**Searching crystals that contain zinc for a given volume per atom**

The aim is a crystal with a volume per atom of 22.059 Å³, within 0.600 Å³, chosen from 11 crystals that contain zinc. Candidates are calculated one by one with PET-MAD-S 1.6 in UPET.

The following table gives the mean atomic mass of the candidates, which is known beforehand.

| candidate | structure | mean atomic mass (u) |
|---|---|---|
| ZrZn2Cu4GeS8 | Amm2 | 50.3 |
| ZnSnTeSe | P3m1 | 97.7 |
| MgZn | Amm2 | 44.8 |
| Zn2Sn2SbAsP2 | P1 | 78.4 |
| ZnGeAsP | R3m | 61.0 |
| TiZnCu2Se4 | I-42m | 69.5 |
| ZnHgS2 | P6_3mc | 82.5 |
| BaZnSe2 | P3m1 | 90.2 |
| ZnAlPd4 | Pmn2_1 | 86.3 |
| ZnCd4Te5 | Imm2 | 115.3 |
| LiZnPS4 | I-4 | 33.1 |

Earlier results for crystals that contain zinc show that those with a higher mean atomic mass mostly have a larger volume per atom. I use this to guide my choice.

My first choice is BaZnSe2, with a result of 33.837 Å³.

The result is too high. The next candidate should have a lower mean atomic mass, so I take MgZn, with 44.8 u, and obtain 17.999 Å³.

From a linear estimate based on the last two results, the target should lie near a mean atomic mass of 56.4 u. The closest remaining candidate is ZnGeAsP (61.0 u). It gives 21.497 Å³.

The result lies within the tolerance of the target, which makes this the crystal I wanted.